### Candidates from crystals that contain zinc with a target band gap

To find which of 9 crystals that contain zinc reaches a band gap of 0.78 eV within 0.06 eV, the band gap is calculated for one candidate after another with rev-vdW-DF2 in CP2K. Before these calculations, all structures were relaxed with PBE+D3(BJ).

The following table gives the known mean atomic mass of every candidate.

| candidate | mean atomic mass (u) |
|---|---|
| CaZnSn2O4 (P4mm) | 51 |
| ZnSnSe2 (R3m) | 86 |
| ZnCdSn2O4 (P4mm) | 60 |
| ZnPS3 (C2/m) | 39 |
| ZnCuSn2O4 (P4mm) | 54 |
| Mg2ZnSi3N6 (Cm) | 24 |
| ZnSnTe2 (P-6m2) | 110 |
| MgZn2Si3N6 (Cm) | 27 |
| Zn2PI (R3m) | 72 |

Earlier results for crystals that contain zinc show that those with a higher mean atomic mass mostly have a smaller band gap. This guides the choice.

1. The first candidate is ZnSnSe2, with a calculated band gap of 0.41 eV.
2. To bring the value up, Zn2PI is taken next, with a lower mean atomic mass of 72 u. It gives 0.80 eV.

This crystal meets the criterion, so no further candidates are checked.